### Screening films that contain selenium for a target electron affinity

You want to know which of 9 films that contain selenium comes to an electron affinity of 3.30 eV, give or take 0.04 eV. I work through them one at a time with PBE in Quantum ESPRESSO.

The band gap of each candidate is known from earlier calculations and appears in the table below.

```
candidate           crystal structure    film  band gap (eV)
Cd4Te3Se(010)                      Cm  11.5 Å          1.290
CdHg4Se5(100)                   I-4m2   8.9 Å          0.633
Zn4TeSe2S(11-20)                 P3m1   8.2 Å          1.881
Cd3Se2S(100)                    I-4m2   4.3 Å          1.894
AlAgTeSe(010)                      Cc  13.2 Å          1.465
Sn2Pb3Se3S2(11-20)               R-3m   6.4 Å          0.288
Cd3HgSe2S2(010)                    Cm   8.6 Å          1.324
Mg5Se2S3(11-20)                   R3m   4.1 Å          2.917
HfTiSe4(010)                   P2_1/m   7.7 Å          0.787
```

Earlier results for films that contain selenium show that those with a larger band gap mostly have a smaller electron affinity, and I use that to guide the choice.

1. First comes Zn4TeSe2S(11-20). Its electron affinity is 3.69 eV.
2. The value is too high. Next is Mg5Se2S3(11-20), with a larger band gap of 2.917 eV, and it gives 3.27 eV.

This lies within the tolerance, so the search ends with this crystal after two runs.